Using mBJ in VASP, we calculate the effective electron mass of 12 crystals that contain silicon one at a time until we find one that reaches 0.104 mₑ within 0.020 mₑ. All crystal structures had first been relaxed with r2SCAN, and the calculations were then carried out on those structures. The table below gives the minimum direct gap of every candidate, taken from earlier calculations.

```
candidate   structure  minimum direct gap (eV)
BeAl2SiN4       I-42m                      4.9
Ca3SiO           Imma                      0.5
CdSiAs2         I-42d                      1.5
NaAlSiO4         P6_3                      7.8
LiCdAgSiS4        I-4                      3.1
MgSiO3           R-3c                      6.2
ZrHf2SiO8        Cmm2                      4.1
SiGe2SnO8        Cmmm                      3.6
SiGeO4            I-4                      7.7
SiGeO4         P2_1/c                      4.9
Si2SnCO8         Imm2                      4.1
Zr2HfSiO8        Pmmm                      2.9
```

Earlier results for crystals that contain silicon show that those with a larger minimum direct gap mostly have a larger effective electron mass, and this guides our choice among the candidates.

The first candidate is BeAl2SiN4, and the calculation gives an effective electron mass of 0.414 mₑ. This is too high, so a crystal with a smaller minimum direct gap is chosen next: LiCdAgSiS4, with a minimum direct gap of 3.1 eV. It gives 0.343 mₑ. As the last result is too high, we pick CdSiAs2, whose minimum direct gap of 1.5 eV is smaller, and find 0.106 mₑ. The result lies close enough to the target of 0.104 mₑ, and this crystal is therefore the one sought.